# The ionisation energy of films with (110) faces and a search for a target value

This part looks for a crystal among 11 films with (110) faces whose ionisation energy is 5.7 eV, with a tolerance of 0.1 eV. Candidates are calculated one after the other with PBE, using GPAW. A separate method, PBEsol, was used to relax the crystal structures before these calculations were made.

The band gap of each candidate is already known from earlier calculations and is listed in the table below.

```
candidate      crystal structure                     film  band gap (eV)
TiO2(110)               I4_1/amd                    6.7 Å            2.2
GaAlN2(110)                    –  10 Å, Al at the surface            0.8
CdTe(110)            zinc blende                   11.5 Å            1.4
MgO(110)               rock salt                   22.3 Å            2.2
SiC(110)             zinc blende         10.8 Å, H-capped            1.8
Sn7Se5S2(110)               C2/m                    8.1 Å            0.7
ZrO2(110)               I4_1/amd                    7.1 Å            3.3
GaP(110)             zinc blende                    5.8 Å            0.4
ZnSe(110)            zinc blende                   11.9 Å            1.8
LiZnN(110)          half-Heusler                   10.3 Å            0.6
NaCl(110)              rock salt                    9.9 Å            4.3
```

The choice of candidates was guided by a trend seen in earlier results for films with (110) faces: those with a larger band gap mostly have a higher ionisation energy. The search starts with LiZnN(110), which gives 3.7 eV. This is too low, so the next candidate has a larger band gap: ZrO2(110), with 3.3 eV. It gives 5.9 eV. The result lies above the target, so TiO2(110) is tried next, as its band gap is smaller (2.2 eV). It gives 6.5 eV. With TiO2(110), the value moved away from the target instead of closer, which shows that the band gap does not decide everything. The search therefore continues. Since the result is above the target, a crystal with a smaller band gap is chosen next. This is GaAlN2(110), whose band gap is 0.8 eV, and it gives 4.4 eV. Since the result is below the target, a crystal with a larger band gap is chosen next. This is ZnSe(110), whose band gap is 1.8 eV, and it gives 5.7 eV. This matches the target of 5.7 eV within the tolerance, so the search among the crystals ends here.